Which of 9 selenium vacancies has a defect formation energy of 2.902 eV, within 0.040 eV? The defect formation energy is calculated for one candidate at a time with PBE+D3(BJ) in VASP.

From earlier calculations, the maximum shift of a host atom values are as follows.

| candidate | crystal structure | defect | max. shift of a host atom (Å) |
|---|---|---|---|
| SiSe2 | Ibam | Se vacancy, cell of 35 atoms | 0.354 |
| Mo4TeSe3S4 | P3m1 | Se vacancy (site 1 of 3), cell of 35 atoms | 0.043 |
| LiTi3Se6 | P-3m1 | Se vacancy (site 1 of 3), cell of 29 atoms | 0.305 |
| Pt2TeSe3 | P-3m1 | Se vacancy (site 2 of 3), cell of 35 atoms | 0.134 |
| InSe | P-6m2 | Se vacancy (site 2 of 2), cell of 31 atoms | 0.271 |
| W3MoSe4S4 | Cm | Se vacancy (site 4 of 4), cell of 23 atoms | 0.109 |
| Mo4TeSe4S3 | Cm | Se vacancy (site 4 of 4), cell of 23 atoms | 0.048 |
| TaWSe2S2 | P-6m2 | Se vacancy, cell of 23 atoms | 0.133 |
| Sb2TeSe2 | R3m | Se vacancy (6-fold site), cell of 34 atoms | 0.340 |

In earlier results for selenium vacancies, the defect formation energy is mostly lower when the maximum shift of a host atom is larger. This is used to choose the next candidate. The first candidate is the Se vacancy in Sb2TeSe2, with a calculated defect formation energy of 1.909 eV. Too low. The next choice is the Se vacancy in W3MoSe4S4, whose maximum shift of a host atom is smaller at 0.109 Å. It yields 2.941 eV. The target value 2.902 eV is met by this crystal, and the search stops.